### Target density of states near the Fermi level for NiSnPF (P4/mmm): search over pressure

The aim is to find the pressure at which the density of states near the Fermi level of NiSnPF (P4/mmm) reaches 0.842 states/eV per atom, within 0.010 states/eV per atom. This is determined by calculations with PBE in Quantum ESPRESSO 7.5. Calculations are available only at the following settings: 0, 4, 8 and 12 GPa.

The first run, at 0 GPa, gives 1.075 states/eV per atom. The first run used the extreme setting at one end of the available range, and its value was already too high. Only settings on one side of it could therefore bring the value down, and the next run used 4 GPa, which gave 0.974 states/eV per atom.

A linear estimate based on the last two runs points to about 9.2 GPa, and the nearest available setting, 8 GPa, yields 0.899 states/eV per atom. From a straight line through the two latest runs, the target lies at about 11.0 GPa. The nearest setting available is 12 GPa. It gives 0.841 states/eV per atom. This lies within the tolerance of the target value, and the search ends here.